The question addressed here is which of 11 crystals that contain magnesium has a Debye temperature of 550.5 K, within 20.0 K. The Debye temperature is calculated with PET-OMat-S in UPET for one candidate at a time.

The table below gives the mean nearest-neighbour distance of the candidates, taken from earlier calculations.

```json
[
  {"candidate": "LuYMgAl", "structure": "F-43m", "mean nearest-neighbour distance (Å)": 3.15},
  {"candidate": "Mg4ZrSi2SnN8", "structure": "P1", "mean nearest-neighbour distance (Å)": 1.88},
  {"candidate": "Mg4SnSe3S2", "structure": "R-3m", "mean nearest-neighbour distance (Å)": 2.73},
  {"candidate": "MgCd2Te2S", "structure": "Imm2", "mean nearest-neighbour distance (Å)": 2.69},
  {"candidate": "MgCd7Se8", "structure": "P3m1", "mean nearest-neighbour distance (Å)": 2.67},
  {"candidate": "LaMgAlAu", "structure": "F-43m", "mean nearest-neighbour distance (Å)": 3.11},
  {"candidate": "Mg5Se2S3", "structure": "R3m", "mean nearest-neighbour distance (Å)": 2.49},
  {"candidate": "MgMn6Al2GaAs3", "structure": "P-6m2", "mean nearest-neighbour distance (Å)": 2.56},
  {"candidate": "Mg2SnO4", "structure": "Imma", "mean nearest-neighbour distance (Å)": 2.04},
  {"candidate": "Mg3ZnCd2Te6", "structure": "Cm", "mean nearest-neighbour distance (Å)": 2.77},
  {"candidate": "Mg2SeS", "structure": "P-4m2", "mean nearest-neighbour distance (Å)": 2.51}
]
```

For crystals that contain magnesium, earlier results indicate that a larger mean nearest-neighbour distance mostly comes with a lower Debye temperature. This relation is used to direct the search. For the first candidate, LaMgAlAu, the result is 166.1 K. The result lies below the target, so the next candidate should have a smaller mean nearest-neighbour distance. This is Mg4ZrSi2SnN8, whose mean nearest-neighbour distance is 1.88 Å, and it yields 625.8 K. From a straight line through the last two results, the target should correspond to a mean nearest-neighbour distance of roughly 2.08 Å, and the nearest remaining candidate, Mg2SnO4 with 2.04 Å, gives 557.1 K. It follows that this is the crystal being looked for, found after three runs.